Aim of this series: the pressure giving Bi7Br3 (C2/m) a mean nearest-neighbour distance of 2.956 Å within 0.002 Å, found from runs with PBEsol in the unnamed code. Runs were possible only at 0, 1, 2 and 3 GPa.

Started at 0 GPa. Result: 2.993 Å. Since the value was too high and pressure usually brings the atoms closer together, the setting was moved to 2 GPa. That run gave 2.983 Å. Right direction, too short a step. Continued to 3 GPa: 2.956 Å. This result was close enough to the target of 2.956 Å, within the tolerance, and the search was finished.

Each run described above is listed here in the order it was done.

| pressure (GPa) | mean nearest-neighbour distance (Å) |
|---|---|
| 0 | 2.993 |
| 2 | 2.983 |
| 3 | 2.956 |